### Which of the crystals that contain sulfur has the wanted mean nearest-neighbour distance?

Consider 17 crystals that contain sulfur. Using PBEsol in VASP, we calculate the mean nearest-neighbour distance candidate by candidate until one reaches 2.3802 Å within 0.0300 Å. The mean atomic mass is already known for every candidate and is listed in the table below.

```
candidate    structure  mean atomic mass (u)
Zr2HfTiSO7          C2                  46.1
La3BePS4         P-43m                  65.0
Hg5Te4S            R3m                 154.5
FeCu6GeS8        F-43m                  47.9
Cd4TeSe2S         Pmm2                  95.9
Ba2CaReS6         I4/m                  69.3
Pb4TeSe2S       I4/mmm                 143.3
FeCo2NiS6           R3                  42.5
MgCd5Se4S2        P3m1                  80.5
TiCrAgS4          Imma                  48.0
Mg2Sn2Te3S        Pmmm                  87.6
MnCuS2            R-3m                  45.7
ZrSO             P-4m2                  46.4
Al3GaCd2S8          C2                  45.1
NbPS4              I-4                  42.0
Ca2Fe2S2OF2     I4/mmm                  34.4
MgCd2HgS4           Cm                  72.2
```

Earlier results for crystals that contain sulfur show that those with a higher mean atomic mass mostly have a larger mean nearest-neighbour distance, and we use this to guide the choice among the candidates.

We start with MgCd5Se4S2, for which the calculation gives 2.5728 Å.

This is too high, so we turn to a crystal with a lower mean atomic mass: TiCrAgS4, whose mean atomic mass is 48.0 u. It gives 2.3957 Å.

The result meets the condition, so this is the crystal sought, found after two runs.